Using VASP with PBE0, runs at several values of the biaxial strain in the (0001) plane are made until the minimum direct gap of InTe (P-6m2) is within 0.02 eV of 1.63 eV. Each crystal structure had first been relaxed with PBE+D3(BJ), and these calculations build on that. Runs are available only at the following settings: -1.5, -0.75, 0 and +0.75 %.

The first run, at 0 %, gives 1.46 eV. Since the result lies below the target and one run says nothing about the trend, a second run is made at -0.75 %. It yields 1.62 eV. That is within the tolerance, so the search ends here.